# A screen of crystals with the rock-salt structure by lattice parameter a

The target is a lattice parameter a of 5.19 Å, within 0.06 Å. There are 10 crystals with the rock-salt structure to choose from. Candidates are calculated one by one, using PBE+D4 in the unnamed plane-wave code.

For each candidate, the mean atomic mass is known in advance. It is shown below.

```
candidate  mean atomic mass (u)
ZrC                          52
ScAs                         60
InAs                         95
MnO                          35
SnSe                         99
CoO                          37
CsH                          67
LaS                          85
PrN                          77
TbN                          86
```

For crystals with the rock-salt structure, earlier results link two properties. When the mean atomic mass is higher, the lattice parameter a is mostly larger. The search follows this trend.

1. The first candidate is ZrC. Its lattice parameter a comes out at 4.69 Å.
2. Too low. The next candidate needs a higher mean atomic mass. That is CsH, at 67 u. Its result is 6.26 Å.
3. Draw a straight line through the last two results. It reaches the target near a mean atomic mass of 57 u. The closest remaining candidate is ScAs, with 60 u. Its result is 5.42 Å.

Consider where the search now stands. Judging by the results and the search rule, the wanted mean atomic mass lies between 52 u and 60 u. Every candidate still untried falls outside this interval. The best result so far is that of ScAs. It reached 5.42 Å. The search therefore closes without a match.